In this exercise we ask at which biaxial strain in the (001) plane the density of Sr2HfRuO6 (P4/mmm) reaches 6.89 g/cm³, within 0.02 g/cm³. We answer it with PBE calculations in VASP 6.6.1. Keep in mind that results can be obtained for -3.6, -2.4, -1.2 and 0 % only, so those are the settings we can check.

Run one is at −1.2 % and yields 7.01 g/cm³. The current value is too high, and stretching a crystal usually lowers its density. Both together point to 0 % as the next setting. Running it gives 6.89 g/cm³. We are within the tolerance now, and the search stops.